The target is a density of 10.116 g/cm³, within 0.200 g/cm³. There are 13 crystals that contain germanium to choose from. Candidates are calculated one by one, using r2SCAN-L in VASP 6.6.1.

The mean atomic mass is already available for all candidates. The table gives it.

| candidate | structure | mean atomic mass (u) |
|---|---|---|
| MgGeO3 | Cmcm | 29 |
| Ni2Pd2SiGe | P4mm | 72 |
| GeO2 | P3_121 | 35 |
| MnCo2Ge | Heusler | 61 |
| Ti2VGe6 | C222 | 65 |
| CdCu2GeTe4 | I-42m | 103 |
| Ge3Se4O2 | P1 | 63 |
| SiGeSn2O8 | I-4m2 | 39 |
| RuGe2 | I4/mcm | 82 |
| TaGe | P2_13 | 127 |
| MnCoRhGe | F-43m | 72 |
| SiGe | P-3m1 | 50 |
| ZrPtGe | half-Heusler | 120 |

Among crystals that contain germanium, a higher mean atomic mass mostly goes with a higher density. Earlier results show this. We use it to pick the next candidate.

1. The search begins with GeO2. The density is 4.301 g/cm³.
2. This lies below the target. A higher mean atomic mass should help. ZrPtGe is taken next, with a mean atomic mass of 120 u. The result is 10.035 g/cm³.

The value lies within the tolerance. The crystal we wanted has been found.